Finding the share of Zn replaced by Cd that gives MgZn2O3 (P3m1) a chosen density

At what share of Zn replaced by Cd does the density of MgZn2O3 (P3m1) reach 4.791 g/cm³, within 0.040 g/cm³? Calculations with SevenNet-l3i5 in SevenNet 0.13.0 answer this. Runs are possible only at 0, 25, 50, 75 and 100 %.

The first setting tried is 0 %. It yields 4.554 g/cm³.

The result is too low, and the first run sat at the edge of the range. So only one direction is left. Running 25 % gives 4.799 g/cm³.

This is within the tolerance. The search ends.

An interpolation between runs puts exactly 4.791 g/cm³ at about 24.2 %.